**A wanted band gap among crystals that contain indium**

Goal: a band gap of 2.196 eV, with a tolerance of 0.100 eV. Candidates: 12 crystals that contain indium. Method: r2SCAN in VASP 6.6.1, one crystal per run. Before these calculations, all structures had been relaxed with PBE. Known in advance, the mean atomic mass of each candidate is listed below:

```
candidate,structure,mean atomic mass (u)
Na3In2Cl5,C2/m,47.6
CsZr2InO6,P4/mmm,52.6
CrInH2O4,Pm,29.1
GaInCu2O4,P-6m2,47.0
Al3Ga4InO12,R3,33.3
InSbTe2Se,Imm2,114.2
Al7InP4N4,Cm,30.2
Al4In3As6P,Cm,66.6
Y2InTlSe2O2,Pmm2,85.9
Li3In,Fm-3m,33.9
InCuO2,P6_3/mmc,52.6
In2TeC,R3m,92.3
```

For crystals that contain indium, a higher mean atomic mass has mostly come with a smaller band gap in earlier results, and the choice uses this.

To begin, Al4In3As6P was calculated. It gives 1.255 eV.

Below target, so GaInCu2O4 is chosen for its lower mean atomic mass of 47.0 u. It yields 0.617 eV.

Mean atomic mass pointed one way, but the result for GaInCu2O4 went the other. The rule of thumb has limits. To bring the value up, the next candidate has a lower mean atomic mass: CrInH2O4 (29.1 u). It returns 2.200 eV.

The search ends here, after three runs. This crystal is the one sought.